Here we have 12 crystals that contain scandium, and we want the one whose transverse speed of sound is 3.590 km/s, give or take 0.100 km/s. The transverse speed of sound of each candidate gets calculated with r2SCAN in the unnamed code, one after the other.

What we have to start with is the mean atomic mass of each one:

```
candidate    structure  mean atomic mass (u)
ScGaIn2O6           R3                 44.03
ScIrSi3           I4mm                 64.29
Sc2AlInN4         Pmmm                 35.97
CuScO2        P6_3/mmc                 35.12
ScGaO3             R32                 32.54
Sc2InN3          P-3m1                 41.13
GdScO3            Pnma                 50.04
LaScAl2O6        P-3m1                 33.38
Sc4Au4Ge3Sn      P-43m                108.69
Sc2GeO5           C2/c                 30.32
ScRu         CsCl type                 73.01
Sc3InN4           R-3m                 38.21
```

We can lean on earlier results here. For crystals that contain scandium, a higher mean atomic mass mostly comes with a lower transverse speed of sound.

1. First up is LaScAl2O6, at 3.926 km/s.
2. That is too high, so a crystal with a higher mean atomic mass comes next: ScGaIn2O6, with a mean atomic mass of 44.03 u. It gives 3.573 km/s.

So this is the crystal we were looking for.